**The uniaxial stress of SiTe2 (CdI2 type) as a function of the strain along [11-20] under uniaxial stress**

In this section I look for the strain along [11-20] under uniaxial stress that brings the uniaxial stress of SiTe2 (CdI2 type) to -1.15 GPa, within 0.10 GPa, with calculations done in SIESTA 5.4.2 at the optB88-vdW level. Only the settings -2, -1, +1 and +2 % were available for the runs.

Starting at +2 %, the calculation returns 0.88 GPa. It is known that more stretching needs more tensile stress. As the current value was too high, this pointed towards +1 %, and that run returned 0.44 GPa.

According to a straight line through the last two points, the target lies at about -2.6 %. The nearest setting that can be used is -2 %, which gives -1.11 GPa. As this falls within the allowed deviation from -1.15 GPa, the search stopped here, having taken three runs in total.